This workflow searches 10 crystals of three elements for one whose effective hole mass equals 0.564 mₑ to within 0.040 mₑ, calculating candidates one after another with r2SCAN in VASP 6.6.1. A prior relaxation with PBEsol provided the crystal structures on which these calculations are based.

The table below lists the band gap of each candidate, as known from earlier calculations.

| candidate | band gap (eV) |
|---|---|
| Li8TiO6 (R-3) | 3.836 |
| AlInS3 (P6_3/mmc) | 1.814 |
| MgSc2S4 (spinel) | 1.999 |
| CsSb2Se4 (P-1) | 1.040 |
| ZrSiO4 (I4_1/amd) | 5.304 |
| RuAsP (Pmn2_1) | 0.510 |
| Y2Sc3N5 (I4/mmm) | 0.376 |
| MgCdO2 (P3m1) | 1.244 |
| AlGa3Sb4 (R3m) | 0.591 |
| Sr3SO2 (P-3m1) | 2.645 |

In earlier results for crystals of three elements, crystals whose band gap is larger mostly have an effective hole mass that is larger, which serves as a guide for the selection.

1. The first candidate is Li8TiO6, whose effective hole mass comes out as 1.251 mₑ.
2. Since the result lies above the target, a crystal with a smaller band gap is taken next: MgSc2S4, at 1.999 eV, which gives 0.588 mₑ.

This crystal satisfies the target within the tolerance, which ends the search after two runs.